**Determination of the strain along [100] under uniaxial stress yielding a specified effective electron mass for AlB3N4 (Pm)**

An effective electron mass of 0.67 mₑ, within 0.01 mₑ, was sought for AlB3N4 (Pm) by varying the strain along [100] under uniaxial stress. All runs were performed with GLLB-SC in GPAW 26.7.0. Relaxation of the crystal structures had been carried out with rev-vdW-DF2 before these calculations. Runs are restricted to the settings -2, -1, 0 and +1 %.

The search was begun at 0 %, where 0.72 mₑ was obtained. The result exceeds the target. Since one run cannot indicate the direction, a further run was made at -1 %, which yielded 0.68 mₑ. With this, the target was reached to within the tolerance after two runs in total.